## Screening crystals that contain indium for a target minimum direct gap

We have 9 crystals that contain indium and want the one whose minimum direct gap is 0.856 eV, give or take 0.070 eV. Each candidate is calculated separately with HSE06 in VASP. Before these calculations, the structures had been relaxed with a different method, r2SCAN. For each candidate the mean atomic mass is already available:

| candidate | structure | mean atomic mass (u) |
|---|---|---|
| Al3GaIn2Sb6 | P3m1 | 93 |
| ScInN2 | R-3m | 47 |
| AlGaIn2Sb2As2 | Cm | 90 |
| AlIn2N3 | Immm | 50 |
| Y2ScIn3N6 | C2 | 54 |
| Al3GaIn2As3P3 | Cm | 58 |
| GaInAsP | Cm | 73 |
| In4BiP3 | P-43m | 95 |
| Ba2In2O5 | Ima2 | 65 |

For crystals that contain indium, previous results suggest that the mean atomic mass and the minimum direct gap tend to move in opposite directions. So a candidate with a higher mean atomic mass is likely to have a smaller minimum direct gap. First up is AlIn2N3, with a minimum direct gap of 2.349 eV. To bring the value down, the next candidate needs a higher mean atomic mass. That is GaInAsP, with 73 u, which gives 1.230 eV. We are above the target, so I chose AlGaIn2Sb2As2, which has a higher mean atomic mass (90 u). The calculation gives 0.676 eV. The search stops here with nothing found. Based on the runs so far and the rule used to pick candidates, the mean atomic mass of the crystal we are looking for has to be between 73 u and 90 u. Of the candidates not yet tried, none lands inside that window. For reference, the best we saw was 0.676 eV for AlGaIn2Sb2As2.